The task is to determine at which biaxial strain in the (001) plane the minimum direct gap of AlGaIn2N4 (I-4) comes to 0.893 eV within 0.020 eV. Each run is a PBE calculation in GPAW. The calculations were done on structures relaxed beforehand with a separate method, PBEsol. We are restricted to the settings -1.5, 0, +1.5 and +3 %, and no other runs can be performed.

Starting at 0 %, we find 1.016 eV.
We are above the target and do not yet know the direction to move in, so we calculate at +3 % as well and get 0.785 eV.
Drawing a straight line through the last two results, we expect the target near +1.6 %. We therefore run at +1.5 %, the closest setting available, and obtain 0.894 eV.
The result lies within the tolerance, and the search for 0.893 eV is complete after three runs.